### Finding the biaxial strain in the (11-20) plane that gives CoCu2Pt3 (P3m1) a target volume per atom

This search asks at which biaxial strain in the (11-20) plane the volume per atom of CoCu2Pt3 (P3m1) reaches 12.745 Å³, within 0.030 Å³. EAM calculations in LAMMPS answer it. The data set contains runs at -4.5, -3, -1.5 and 0 % only.

We start at -1.5 % and obtain 12.897 Å³. So far the result is too high. Because stretching a crystal usually gives it more volume, the next run uses -3 % and obtains 12.727 Å³. The result is close enough to the target, and no further run is needed. Interpolating the results, we estimate that exactly 12.745 Å³ occurs at about -2.84 %.